Which of 10 crystals of three elements has an effective electron mass of 0.259 mₑ, within 0.010 mₑ? Candidates are calculated one at a time with LDA in VASP. For each candidate, the minimum direct gap has been calculated before. These values are summarised in the table that follows.

| candidate | structure | minimum direct gap (eV) |
|---|---|---|
| MgGeO3 | P4mm | 2.719 |
| Al3As2P | P3m1 | 2.003 |
| NaInF4 | R-3m | 4.417 |
| Mg3TeS2 | P3m1 | 1.203 |
| CaGeO3 | Pnma | 2.710 |
| LuAuO2 | P6_3/mmc | 2.375 |
| Mg5Te3Se2 | R-3m | 1.298 |
| MgZn5Se6 | P3m1 | 1.377 |
| AlIn3O6 | R-3 | 1.857 |
| HfGeO4 | Cmmm | 1.633 |

For crystals of three elements, earlier results link the minimum direct gap to the effective electron mass. Those with a larger minimum direct gap mostly have a larger effective electron mass. The search makes use of this trend.

The first calculation, for NaInF4, gives 0.529 mₑ.

Too high a result calls for a smaller minimum direct gap. The candidate MgGeO3, at 2.719 eV, gives 0.255 mₑ.

This crystal is the one that was sought. Its value matches the target of 0.259 mₑ within the tolerance.